# Determination of the pressure that yields a prescribed lattice parameter a in In4NiCu7 (P-3m1)

The aim is a lattice parameter a of 4.3618 Å for In4NiCu7 (P-3m1), with a tolerance of 0.0080 Å. The required pressure is located by a series of PET-OMat-S calculations in UPET 0.3.1. The settings considered here are restricted to 0, 4, 8, 12 and 16 GPa.

An initial run is made at 12 GPa and results in 4.2414 Å. It is known that pressure usually shortens the lattice parameters. With the current value too low, the calculation was therefore repeated at 8 GPa, which yielded 4.2763 Å. From a straight line through the two most recent results, the target is expected at about −1.8 GPa. The run is made at 0 GPa, the nearest available setting, and gives 4.3630 Å. The target is thus reached within the tolerance, and the search was completed after three runs.